**Finding the pressure at which Re (hcp) reaches a target mean nearest-neighbour distance**

For Re (hcp), a mean nearest-neighbour distance of 2.708 Å is wanted, within 0.001 Å. The pressure that gives it is found from PBEsol calculations in the unnamed plane-wave code. Runs are possible only at 0, 2.5, 5, 7.5 and 10 GPa.

The first run is made at 0 GPa. It gives 2.730 Å. 5 GPa is chosen next. The reason is that the current value is too high and pressure usually brings the atoms closer together. The run at 5 GPa gives 2.719 Å.

By a linear estimate, about 10.0 GPa is needed. This is rounded to 10 GPa. There, 2.708 Å is obtained. This is within the tolerance, and the search ends.